The task is to find, among 15 crystals with the Heusler structure, one whose longitudinal speed of sound equals 5.158 km/s within 0.100 km/s. Calculations with HSE06 in the unnamed code are done one candidate at a time.

Below, the candidates appear with their known mean atomic mass.

```
candidate  mean atomic mass (u)
Al2NiCu                    44.1
V2CrFe                     52.4
Al2CoNi                    42.9
LiIr2Si                   104.9
V2FeMo                     63.4
MgScCu2                    49.1
FeCo2Pb                    95.2
Al2NiAg                    55.1
GaFeCo2                    60.9
TiTaW2                    149.1
Ta2IrW                    184.5
LiCo2Si                    38.2
FeCo2Ge                    61.6
TaW2Mo                    161.1
V2FeW                      85.4
```

Earlier results for crystals with the Heusler structure show a pattern. Those with a higher mean atomic mass mostly have a lower longitudinal speed of sound. This guides the choice of candidates.

1. First, V2CrFe is calculated. Its longitudinal speed of sound is 7.750 km/s.
2. This is too high. The next candidate should have a higher mean atomic mass. We take TaW2Mo, with a mean atomic mass of 161.1 u. It gives 5.220 km/s.

This is the crystal we were looking for.